# Sc2CdSnO6 (P-6m2) and pressure: a step-by-step search for a wanted lattice parameter c

This search asks which pressure gives Sc2CdSnO6 (P-6m2) a lattice parameter c of 11.6862 Å, with a tolerance of 0.0200 Å. The answer comes from a series of calculations with LDA in the unnamed plane-wave code. Only 0, 3, 6 and 9 GPa are available as settings for the runs, and any answer must be chosen from among them.

We begin with a first run at 9 GPa, which gives 11.5514 Å. Since the result so far is too low and since pressure usually shortens the lattice parameters, the sensible next step is 6 GPa. Running it gives 11.6790 Å. We have found the setting we were looking for: 6 GPa gives 11.6790 Å, which meets the target of 11.6862 Å after two runs.